### Target transverse strain of Al2GaAs2P (P3m1) by varying the strain along [0001] under uniaxial stress

Using GPAW and PBEsol+D3, we sought the strain along [0001] under uniaxial stress at which the transverse strain of Al2GaAs2P (P3m1) comes to 0.32 %, with a tolerance of 0.03 %. No setting other than -1.5, -0.75, +0.75 and +1.5 % can be run.

Starting at +0.75 %, we obtain -0.16 %. With the value too low and given that a crystal that is stretched in one direction usually shrinks across it, the search continues at -1.5 %: 0.33 %. This lies close enough to the target of 0.32 %, and the search is complete after two runs. Interpolation between the runs gives about -1.454 % for exactly 0.32 %.